A band gap of 5.6 eV, within 0.2 eV, is the target of this search among 8 crystals with the rutile structure. For each candidate, the band gap is obtained from a separate G0W0@PBE calculation in VASP. The geometries are those obtained from an earlier relaxation with PBE.

Known values of the mean atomic mass for the candidates are collected in the table below.

| candidate | mean atomic mass (u) |
|---|---|
| MgCl2 | 31.74 |
| ZrO2 | 41.07 |
| HfO2 | 70.16 |
| CaF2 | 26.02 |
| BeF2 | 15.67 |
| ZnF2 | 34.46 |
| CdF2 | 50.14 |
| MgF2 | 20.77 |

Candidates are selected using a trend found in earlier results for crystals with the rutile structure: those with a higher mean atomic mass mostly have a smaller band gap. A first calculation is made for MgF2, yielding 11.1 eV. This result is above the target, so a crystal with a higher mean atomic mass is taken next: CdF2, whose mean atomic mass is 50.14 u. It gives 5.5 eV. With this result inside the tolerance, the crystal is identified as the one sought, after two runs.